The question is which of 14 crystals that contain selenium reaches a density of 6.654 g/cm³, within 0.100 g/cm³. Each candidate is calculated in turn, with Stillinger-Weber in LAMMPS 22 Jul 2025.

The candidates, with their known mean atomic mass:

```
candidate      structure  mean atomic mass (u)
Zn2Cd2HgSe3S2         Cm                  85.7
Zn3CdTe2Se2        P-4m2                  90.2
Cd2HgTe2Se          Imm2                 126.6
Hg4TeSeS2             Cm                 134.1
Hg3Se2S            I-4m2                 132.0
ZnCd3Se2S2          Pmm2                  78.1
Zn8Se3S5            P3m1                  57.5
ZnCd5Se5S             Cm                  87.9
Zn4CdSe2S3            Cm                  62.8
Cd3HgSe4            P3m1                 106.7
Cd4TeSeS2           Amm2                  90.0
Zn4HgTeSe4          Imm2                  90.6
Cd6Te2SeS3            Cm                  92.1
Zn2Cd2TeSe3         Fmm2                  90.0
```

For crystals that contain selenium, earlier results link mean atomic mass and density. A higher mean atomic mass mostly comes with a higher density. The choice below follows this.

Zn2Cd2HgSe3S2 is calculated first. The density is 5.802 g/cm³. Too low. So the next candidate has a higher mean atomic mass. This is Cd3HgSe4, at 106.7 u. Result: 6.375 g/cm³. This is too low. The next choice is Cd2HgTe2Se, whose mean atomic mass is higher, at 126.6 u. It gives 6.604 g/cm³. The result is within the tolerance. This crystal is the answer. The search took three runs.